Our aim is a crystal with a substitution energy of 0.86 eV, within 0.10 eV, among 11 indium-doped crystals. We calculate candidates one after the other with PBEsol in VASP 6.6.1. The table shows the change in volume per atom of every candidate, taken from earlier calculations.

```
candidate,crystal structure,defect,change in volume (%)
TaSiC2,P6_3mc,"In-doped, cell of 32 atoms",2.7
ZnCd3Se4,P-43m,"In-doped, cell of 32 atoms",2.6
CaGaAgSb2,P3m1,"In-doped, cell of 30 atoms",-0.5
Mg16ScAl12,I-43m,"In-doped, cell of 29 atoms",0.7
Si5SnC6,Cm,"In-doped, cell of 36 atoms",2.4
MgZnCd2O4,P3m1,"In-doped, cell of 32 atoms",0.3
ZnCd5Se6,R3,"In-doped, cell of 24 atoms",1.3
MgO,wurtzite,"In-doped, cell of 36 atoms",2.8
Si3Pb,P-4m2,"In-doped, cell of 32 atoms",-0.5
CdSnSb2,R3m,"In-doped, cell of 28 atoms",0.6
CoSi2,fluorite,"In-doped, cell of 24 atoms",3.4
```

Earlier results for indium-doped crystals show that those with a larger change in volume per atom mostly have a higher substitution energy, and this guides the choice. First we calculate In-doped Si3Pb and obtain −0.22 eV. We are below the target and move to a larger change in volume per atom: In-doped CdSnSb2, at 0.6 %, yields −0.18 eV. Too low. We therefore turn to In-doped ZnCd5Se6, whose change in volume per atom is larger at 1.3 %, and obtain 0.82 eV. With this result the crystal matches 0.86 eV, and the search stops after three runs.